Locating a chosen longitudinal speed of sound among crystals of four elements

The search concerns 12 crystals of four elements, and the goal is a longitudinal speed of sound of 3.5 km/s, within 0.2 km/s. With PBE in VASP 6.6.1, the candidates are calculated one at a time. The following table gives the mean atomic mass, known already, for all candidates.

\begin{tabular}{lrr}
\hline
candidate & structure & mean atomic mass (u) \\
\hline
ScAl2GaN4 & Pm & 28.08 \\
YScInN3 & Imm2 & 48.45 \\
Li2WGeO6 & R-3 & 36.63 \\
AlInSbAs & Pm & 84.62 \\
Ge2SnTeSe2 & P3m1 & 91.59 \\
Al2Ga3AsP4 & Imm2 & 46.20 \\
Mg5HgTe4Se2 & P3m1 & 82.54 \\
Al2GaInO6 & R3 & 33.45 \\
Sr2HfSnO6 & P4/m & 56.84 \\
InBSbP & P3m1 & 69.59 \\
Li2NbAsO6 & R3 & 27.77 \\
AlGaSbAs & Cm & 73.35 \\
\hline
\end{tabular}

Earlier results for crystals of four elements show that those with a higher mean atomic mass mostly have a lower longitudinal speed of sound. This trend guides the choice of candidates. Calculated first, Al2Ga3AsP4 has a longitudinal speed of sound of 6.2 km/s. This is too high, so a crystal with a higher mean atomic mass comes next: Mg5HgTe4Se2, with 82.54 u. It gives 3.6 km/s. Here the target of 3.5 km/s is met, and the crystal in question has been found after two runs.